The question is at which pressure the lattice parameter a of InTe (rock salt) reaches 6.148 Å, within 0.008 Å. I approached it with PBE calculations in GPAW 26.7.0. It should be said that the calculations are restricted to 0, 1, 2, 3 and 4 GPa.

At 0 GPa, the calculation gives 6.264 Å. At this point the result is too high. It is known that pressure usually shortens the lattice parameters, so the search moves to 2 GPa. This gives 6.173 Å. Drawing a straight line through the two most recent points puts the target near 2.5 GPa, so the next run is at 3 GPa, the closest setting available, and it yields 6.134 Å. The search ends without a suitable setting. The target of 6.148 Å lies between the results for 2 GPa and 3 GPa, which are neighbouring settings, but neither result falls within the tolerance. The closer of the two is 3 GPa, with 6.134 Å. A linear interpolation between the two results reaches the target at roughly 2.6 GPa.